The aim is to find the strain along [110] under uniaxial stress for which C (diamond) has a band gap of 6.66 eV, with a tolerance of 0.02 eV. Each run is a calculation with SCC-DFTB in DFTB+. Keep in mind that runs exist for -2.4, -1.6, -0.8 and 0 % only.

A first calculation at 0 % yields 6.94 eV. With the first run at the edge of the range and its value too high, there is just one direction left. We continue with -0.8 % and obtain 6.79 eV. From a linear estimate based on the last two runs, the target should lie at about -1.49 %. Running at -1.6 %, the closest available setting, gives 6.65 eV. That is close enough to the target of 6.66 eV, and the search ends after three runs.